Calculations with PBE, performed in VASP 6.6.1, are used to locate the biaxial strain in the (0001) plane at which Y2O3 (R-3c) has a minimum direct gap of 4.90 eV, within 0.03 eV. Calculations are available only at the following settings: -1.5, -0.75, 0, +0.75 and +1.5 %.

A first calculation at 0 % yields 4.61 eV.

Too low, then, though one run cannot tell which way to adjust. A second run at -1.5 % produces 4.90 eV. The value is acceptably close to 4.90 eV, and no further runs are required.